The question here is which of 13 crystals of space group P-3m1 that contain sulfur has an elastic constant C13 of 37 GPa, within 1 GPa, with the elastic constant C13 calculated for one candidate at a time at the PET-MAD-S 1.6 level in UPET.

Previous calculations have established the formation energy for each candidate, and the table that follows gathers these results.

| candidate | formation energy (eV/atom) |
|---|---|
| Pb3SeS2 | -0.6974 |
| Sb3Se2S | 0.0618 |
| Ge3SeS2 | -0.1554 |
| Ba3SeS2 | -2.4584 |
| P3Se2S | 0.4401 |
| Mg3Se2S | -1.5388 |
| HgPb2S3 | -0.4913 |
| Ba2ZrHfS6 | -2.1158 |
| Pb3Se2S | -0.6902 |
| Ge3Se2S | -0.1456 |
| Ge2SnS3 | -0.2441 |
| GeSn2S3 | -0.3285 |
| Sr3SeS2 | -2.4693 |

Earlier results for crystals of space group P-3m1 that contain sulfur point to a common trend: where the formation energy is higher, the elastic constant C13 is mostly higher as well. This relation guided the choice of candidates. Beginning with Ba3SeS2, one obtains an elastic constant C13 of 30 GPa. The value lies below the target, which points to a candidate whose formation energy is higher. For Ba2ZrHfS6, with -2.1158 eV/atom, the result is 14 GPa. The value for Ba2ZrHfS6 departs from the target rather than approaching it, a reminder that the formation energy is not the only factor involved. As the result falls short of the target, the search turns to a crystal with a higher formation energy, namely GeSn2S3 (-0.3285 eV/atom), and obtains 44 GPa. Joining the last two results by a straight line suggests a formation energy near -0.7455 eV/atom. The nearest remaining candidate is Pb3SeS2, with -0.6974 eV/atom, for which the result is 43 GPa. Too high a result leads next to Mg3Se2S, whose formation energy of -1.5388 eV/atom is lower, and the calculation gives 37 GPa. The crystal thus satisfies the requirement, and the search concluded after five runs.